Our task is to find, among 13 crystals that contain manganese, a crystal whose Young's modulus is 45.65 GPa, within 8.00 GPa. We use r2SCAN in the unnamed plane-wave code and calculate one candidate after another. From earlier calculations we already know the formation energy of each candidate. Here they are:

| candidate | formation energy (eV/atom) |
|---|---|
| MnCd2Re5Ge4 (Cmmm) | 0.309 |
| SrMnSO6 (P312) | -1.940 |
| MnGaInTe4 (I-4) | -0.494 |
| MnNiSn (P6_3/mmc) | -0.177 |
| MnCoF6 (R-3) | -2.546 |
| MnInAsSe (R3m) | -0.609 |
| MnRu5Sn6 (C2/m) | -0.093 |
| MnNiF6 (R-3) | -2.534 |
| SrMnWO6 (P312) | -2.552 |
| Mn3Cd2Re3Ge4 (Cmmm) | 0.158 |
| HfMnIrGe (F-43m) | -0.397 |
| TiMnF6 (R-3) | -3.424 |
| Mn4Co3Pd (P4/mmm) | -0.225 |

For crystals that contain manganese, a higher formation energy mostly goes with a higher Young's modulus, as earlier results show. That helps us decide which candidate to try. Our first candidate, SrMnSO6, gives 168.87 GPa. That is too high, so next we try a crystal with a lower formation energy: TiMnF6, whose formation energy is -3.424 eV/atom. It gives 44.04 GPa. This crystal matches the target of 45.65 GPa, so we are done after two runs.